### Search over share of Br replaced by Cl for a target lattice parameter c of Zn2PBr (P3m1)

Target: a lattice parameter c of 6.31 Å for Zn2PBr (P3m1), within 0.02 Å. Parameter: share of Br replaced by Cl. Method: PBEsol+D3(BJ) in SIESTA 5.4.2. Calculations are available only at the following settings: 0, 33.3, 66.7 and 100 %.

A first calculation at 0 % yields 6.63 Å.

Run 1 was made at an extreme setting. Its result exceeds the target, which leaves the settings on one side as the only candidates. 33.3 % follows and yields 6.53 Å.

The result moved toward the target without reaching it, so the setting is taken further to 66.7 %, giving 6.43 Å.

The last step went in the right direction but not far enough, so the next run is at 100 %. It gives 6.31 Å.

The deviation from the target is within the tolerance, which ends the search.

The runs described above are listed below in the order in which they were performed.

\begin{tabular}{lr}
\hline
share replaced (\%) & c (Å) \\
\hline
0 & 6.63 \\
33.3 & 6.53 \\
66.7 & 6.43 \\
100 & 6.31 \\
\hline
\end{tabular}